Among 10 crystals that contain oxygen, we look for a mean nearest-neighbour distance of 2.0013 Å, within 0.0100 Å. Calculations with MACE-MPA-0 in MACE test the candidates one after another. For every candidate, the mean atomic mass is known in advance:

```
candidate,structure,mean atomic mass (u)
Zn5FeO6,Cm,39.9
Ta2NbVO10,Pm,47.6
ScTaPb2O6,Imm2,73.6
Lu4Al3GaO12,R3,52.1
HfTi3O8,P2/m,37.5
GdAlGa2O6,Cm,42.0
Cs2HgO2,I4/mmm,99.7
Ba2Ca2HfTi3O12,P-4,43.4
Zr2HfSiO8,Cmm2,43.1
Ba2CdOsO6,Fm-3m,67.3
```

For crystals that contain oxygen, earlier results help. When the mean atomic mass is higher, the mean nearest-neighbour distance is mostly larger as well. The choice follows this trend. First up: Ba2Ca2HfTi3O12, with a mean nearest-neighbour distance of 2.1176 Å. That is too high. So a crystal with a lower mean atomic mass comes next: Zn5FeO6, whose mean atomic mass is 39.9 u. It gives 2.0062 Å. The result matches 2.0013 Å within the tolerance. The search among the crystals stops here.